Which of these 11 crystals of four elements reaches an elastic constant C33 of 298.9 GPa within 10.0 GPa? Running them in turn with MACE-MPA-0 in MACE 0.3.16.

Below is the volume per atom for every candidate, taken from earlier calculations.

| candidate | volume per atom (Å³) |
|---|---|
| LaYSc2O6 (P-3m1) | 14.5 |
| Sr3HfSn2O9 (P4/mmm) | 14.0 |
| TaNb3CN3 (R3m) | 11.1 |
| AlGaBP3 (P3m1) | 17.7 |
| KYTi2O6 (P4/mmm) | 11.8 |
| ScCuSn2O6 (R3) | 12.5 |
| AlGaIn2Sb4 (R3m) | 32.9 |
| YAl2InO6 (R32) | 10.4 |
| Ti4AlInP2 (P-6m2) | 17.4 |
| Li3Ag2BrCl4 (R3m) | 24.9 |
| Ti4AlCdC2 (P-6m2) | 14.5 |

Among crystals of four elements, earlier results link a larger volume per atom to a lower elastic constant C33 in most cases. The choice follows this.

AlGaBP3 first. Result: 183.7 GPa. This is below the target, so a crystal with a smaller volume per atom is next: YAl2InO6, with 10.4 Å³. It gives 295.4 GPa. This is the crystal we were looking for. The search ends.